The goal: among 14 crystals of space group P1 that contain sulfur, find a lattice parameter b of 6.6448 Å. Within 0.0900 Å is fine. The lattice parameter b comes from PBE, run in the unnamed code, candidate by candidate. We don't have to calculate the mean atomic mass. It's already known for every candidate:

```
candidate       mean atomic mass (u)
Zn3Cd8HgSe10S2                 89.58
Si3SnSe7S                      65.65
Li4Ge2Se5S                     49.99
Ga4Te5S                        94.90
Sn4S3O5                        54.25
Na3LiFe4S8                     34.74
AlGaIn2Se3S3                   65.94
HfSn3TeSe2S5                   81.71
ZnCd4HgSe5S                    95.21
ZnCd8Hg3Se10S2                100.84
Ga2TeS2                        66.23
AlGaIn2SeS5                    56.56
Hf2Sn2TeSe2S5                  86.69
Si2Sn2Se7S                     73.20
```

Earlier results on crystals of space group P1 that contain sulfur tell us something. Mean atomic masses and lattice parameters b mostly rise together there. A higher mean atomic mass points to a larger lattice parameter b. That guides the search.

The first run is ZnCd4HgSe5S, and it gives 8.6038 Å. Too high. So next we want a lower mean atomic mass. That's Sn4S3O5, at 54.25 u. It gives 5.7242 Å. Linear estimate: a mean atomic mass of about 67.34 u. Closest remaining: Ga2TeS2, at 66.23 u. Value: 7.1500 Å. Put a straight line through the last two results. It puts the target at a mean atomic mass of about 61.99 u. Of those left, Si3SnSe7S comes closest, at 65.65 u. It gives 6.3358 Å. Below target. Next is AlGaIn2Se3S3, whose mean atomic mass is higher, at 65.94 u. We get 6.5595 Å. That is close enough to 6.6448 Å. We are done after five runs.